Matching a specified volume per atom among crystals of two elements

Among 10 crystals of two elements, a crystal with a volume per atom of 15.0 Å³ (tolerance 1.0 Å³) is sought. Each candidate is calculated separately with r2SCAN+D3(BJ) in VASP 6.6.1.

Known values of mean atomic mass for all candidates:

```
candidate	mean atomic mass (u)
CdI2 (P3m1)	122.07
AgI (P4/nmm)	117.39
WS3 (P4/ncc)	70.00
Si2Sn (P6/mmm)	58.29
VO4 (C2/c)	22.99
CsBi2 (cubic Laves)	183.62
HgI (rock salt)	163.75
AuF (I4/mmm)	107.98
GeC (Imm2)	42.32
GeO2 (rutile)	34.88
```

The choice is guided by earlier results for crystals of two elements: in these, the volume per atom is mostly larger where the mean atomic mass is higher. The first candidate is GeO2. Its volume per atom is 9.4 Å³. Below target. Selecting a higher mean atomic mass: Si2Sn, mean atomic mass 58.29 u, result 19.6 Å³. Linear estimate: target at mean atomic mass ≈ 47.73 u. Nearest remaining candidate: GeC, mean atomic mass 42.32 u. Result: 15.2 Å³. The search is complete: the crystal sought has been identified after three runs.